Using UPET 0.3.1 with PET-OMat-S, 9 crystals of two elements are screened one at a time for a longitudinal speed of sound of 4.585 km/s, within 0.030 km/s. Known values of the mean nearest-neighbour distance, from earlier calculations, are as follows.

```
candidate    structure  mean nearest-neighbour distance (Å)
YRh          CsCl type                               2.9722
NbW               Cmmm                               2.8018
BeSe         rock salt                               2.4609
NbW5              Cmmm                               2.7521
NaNi2      cubic Laves                               2.6039
TiW4              C2/m                               2.7332
TaN          rock salt                               2.2094
Si9Sn              R3m                               2.3827
GeS                R3m                               2.5482
```

As earlier results for crystals of two elements show, a larger mean nearest-neighbour distance usually means a lower longitudinal speed of sound. Candidates are chosen with this in mind.

The first candidate is TiW4, and its longitudinal speed of sound comes out as 4.790 km/s. Too high. Moving to a larger mean nearest-neighbour distance, the next candidate is NbW (2.8018 Å), which gives 4.817 km/s. Contrary to the trend, NbW moves the result away from the target. The search proceeds with mean nearest-neighbour distance as a rough guide only. With the result too high, the search moves to YRh, whose mean nearest-neighbour distance is 2.9722 Å, a larger value. It yields 4.571 km/s. The crystal meets the requirement, so no further candidates are checked. Total: three runs.